## Adjustment of the minimum direct gap of BN (P6_3/mmc) by variation of biaxial strain in the (0001) plane

This section determines the biaxial strain in the (0001) plane required for BN (P6_3/mmc) to reach a minimum direct gap of 4.978 eV within 0.020 eV. All runs were performed in GPAW at the HSE06@PBE level. All structures were relaxed beforehand with rev-vdW-DF2, and these geometries were kept for the present calculations. Runs can be carried out at -1.5, 0, +1.5 and +3 % and at no other settings.

At 0 %, the first calculation yielded 4.842 eV. Being below the target, this value calls for a second run to show which way to go. At +3 %, 4.596 eV was obtained. A linear estimate from the last two results places the target near -1.7 %. The closest available setting is -1.5 %, which gave 4.968 eV. This lies within the tolerance, and the search was completed.